The question here is what biaxial strain in the (100) plane brings the in-plane stress of HfTaC2 (P-4m2) to -5.106 GPa, to within 0.500 GPa. Calculations with PET-OMat-S in UPET answer it. Calculations were possible at -2, -1, +1 and +2 %, and at no other settings.

Starting point -1 %, result -2.673 GPa.

More stretching needs more tensile stress. Given that the value is too high, -2 % is the sensible next setting, and it gives -4.972 GPa. Close enough to the target of -5.106 GPa. Done after two runs.